This page tracks a search among 11 crystals of space group P-6. The goal is an elastic constant C12 of 173 GPa, give or take 7 GPa. Candidates are calculated one by one with PET-OMat-S in UPET 0.3.1. The table below shows the mean nearest-neighbour distance for each candidate. These values come from earlier calculations.

\begin{tabular}{lr}
\hline
candidate & mean nearest-neighbour distance (Å) \\
\hline
CaHgGeSe3 & 2.6414 \\
Pt6SiGe2 & 2.4805 \\
Si3Ge3P8 & 2.2934 \\
Mg5Co9P7 & 2.2965 \\
Ni6Si2Ge & 2.3467 \\
ZrMoN2 & 2.1099 \\
Sc6SiSnB & 2.7042 \\
ZrHf2W3N6 & 2.0776 \\
VMo2N3 & 2.0174 \\
TiTaN2 & 2.0618 \\
TiTa2Nb2WN6 & 2.0743 \\
\hline
\end{tabular}

The choice is guided by earlier results for crystals of space group P-6. They show that a larger mean nearest-neighbour distance mostly comes with a lower elastic constant C12.

First up is CaHgGeSe3, with an elastic constant C12 of 28 GPa. This is too low. So we pick a crystal with a smaller mean nearest-neighbour distance: Si3Ge3P8, at 2.2934 Å. It gives 50 GPa. Too low. We move to a smaller mean nearest-neighbour distance and try TiTaN2 (2.0618 Å). The result is 177 GPa. This crystal meets the target of 173 GPa within the tolerance. We stop here, after three runs.